### Dependence of the density of Al3In2As2P3 (R3m) on biaxial strain in the (0001) plane

This section determines the biaxial strain in the (0001) plane at which the density of Al3In2As2P3 (R3m) reaches 3.825 g/cm³, within 0.005 g/cm³. The question is answered by calculations with GFN1-xTB in tblite. Only the settings 0, +0.8, +1.6 and +2.4 % are accessible to calculation.

The starting point is +1.6 %, which gives 3.860 g/cm³.

It is known that stretching a crystal usually lowers its density. As the value at this stage is too high, the search proceeds to +2.4 %, which gives 3.827 g/cm³. This agrees with the target within the tolerance, so no further calculation is required.